### Selecting among crystals of three elements by band gap

Here the aim is to find, among 12 crystals of three elements, one with a band gap of 2.728 eV, within 0.100 eV. The calculations use PBEsol+D3(BJ) in PySCF 2.15.1 and cover one candidate at a time. The crystal structures had been relaxed with PBEsol before these calculations. The candidates and their known values of mean atomic mass are shown below.

| candidate | structure | mean atomic mass (u) |
|---|---|---|
| KBaF3 | cubic perovskite | 47 |
| GaAlAs2 | P3m1 | 62 |
| CaZn2P2 | P-3m1 | 47 |
| GaIn3Sb4 | P-43m | 113 |
| MgZnO2 | P-6m2 | 30 |
| ZnSiO3 | R32 | 28 |
| Al3In2P5 | R3m | 47 |
| CaSb2O6 | P-31m | 42 |
| Si3SnC4 | P3m1 | 31 |
| In2SbP | P3m1 | 96 |
| GaAlN2 | P3m1 | 31 |
| HgCdTe2 | P3m1 | 142 |

Earlier work on crystals of three elements gives a rule. A higher mean atomic mass mostly means a smaller band gap. The search follows this rule.

The search begins with ZnSiO3, which gives 3.111 eV.

Since this is too high, CaSb2O6 is chosen next. Its mean atomic mass, 42 u, is higher. It gives 2.691 eV.

So this crystal meets the target of 2.728 eV. The search stops.